# Which of the crystals that contain germanium reaches the wanted mean nearest-neighbour distance?

Which of 10 crystals that contain germanium has a mean nearest-neighbour distance of 2.5241 Å, within 0.0300 Å? We calculate the mean nearest-neighbour distance one candidate at a time with PET-MAD-S 1.6 in UPET.

We start from the mean atomic mass, already known for all candidates:

```
candidate    structure  mean atomic mass (u)
Zr2SiGeO8          I-4                 34.26
CoPd3Si3Ge          Pm                 66.88
Si9Ge              R3m                 32.54
La2Pd3IrGe4       P4mm                107.98
Si4GeSn2C5          Pm                 40.20
Li2MgGeSe4       I-42m                 53.34
Ti4Si7Ge            C2                 38.39
Cd2GeSnAs4         I-4                 89.48
Ge3SeS2          P-3m1                 60.16
CuAgGe2P2S2         Pm                 55.34
```

Earlier results for crystals that contain germanium suggest a rule of thumb. If the mean atomic mass is higher, the mean nearest-neighbour distance is mostly larger as well, and this steers the search.

First comes Si4GeSn2C5, with a result of 1.9619 Å.

We need a higher result, so we take Cd2GeSnAs4, with a higher mean atomic mass of 89.48 u. The calculation gives 2.5250 Å.

This crystal matches the target of 2.5241 Å, and the search ends.